Among 9 crystals of three elements, a crystal is sought whose minimum direct gap equals 1.93 eV to within 0.05 eV. Candidates are calculated one after the other with LDA in CP2K. The table below gives, for each candidate, the mean nearest-neighbour distance from earlier calculations.

```
candidate  structure  mean nearest-neighbour distance (Å)
Al6AsP5         P3m1                                 2.36
MgZnO2        P4/mmm                                 2.11
Al5GaAs6        Pmm2                                 2.44
BiSBr           Pnma                                 2.76
YAlN2           R-3m                                 2.18
ScIn3N4        Pm-3m                                 2.29
Zn3Cd2Te5        R3m                                 2.65
Si4SnC5          I-4                                 1.90
Mg2TeSe        I-42d                                 2.63
```

Within crystals of three elements, earlier results show a smaller minimum direct gap mostly accompanying a larger mean nearest-neighbour distance, which guides the selection.

For BiSBr, the first candidate, the calculated minimum direct gap is 1.83 eV.

As the value falls short of the target, the next candidate is chosen with a smaller mean nearest-neighbour distance. This is Zn3Cd2Te5 (2.65 Å), which yields 0.84 eV.

Against the rule of thumb, Zn3Cd2Te5 lies further from the target than the previous candidate. The mean nearest-neighbour distance alone therefore does not determine the result, and the search proceeds. Since the value is too low, a candidate with a smaller mean nearest-neighbour distance follows, namely YAlN2 with 2.18 Å. The calculation gives 1.95 eV.

The result matches the target of 1.93 eV, so this is the crystal that was looked for.